The question was at which strain along [100] under uniaxial stress the minimum direct gap of NaGaSi2O6 (C2/c) would reach 4.00 eV, within 0.01 eV, and we answered it with LDA calculations in ABINIT. The structures we used had already been relaxed with PBE, a different method from the one used here. Only the settings 0, +0.75, +1.5 and +2.25 % are admissible for the calculations.

The first run, at 0 %, gave 4.14 eV. That first run, at the outermost setting, gave a value that was too high. Nothing lay past it, so we went the other way to +1.5 %, and the result was 4.05 eV. A straight line through the last two runs reached the target at about +2.33 %. The nearest setting available was +2.25 %, and it gave 4.00 eV. This result was close enough to the target of 4.00 eV, and the search ended after three runs.

Here are all the runs we just went through, in the order we did them.

```
strain (%)  minimum direct gap (eV)
0                              4.14
1.5                            4.05
2.25                           4.00
```